The question is at which thickness of a hydrogen-capped film with (10-10) faces the electron affinity of SnC (wurtzite) reaches 2.682 eV, within 0.030 eV. We answer it with PW91 calculations in SIESTA 5.4.2. The atoms sit where a prior PBEsol relaxation put them. The available runs are at 6.1, 9.2, 12.3 and 15.4 Å only.

Starting from 9.2 Å, we obtain 2.344 eV.
That is too low. One run does not tell us which way to go, so we try 6.1 Å next and get 2.114 eV.
Wrong direction. We switch to 12.3 Å on the other side and get 2.541 eV.
Right direction, too short a step. At 15.4 Å, further on, we get 2.668 eV.
That lands within the tolerance around the target 2.682 eV, and we stop.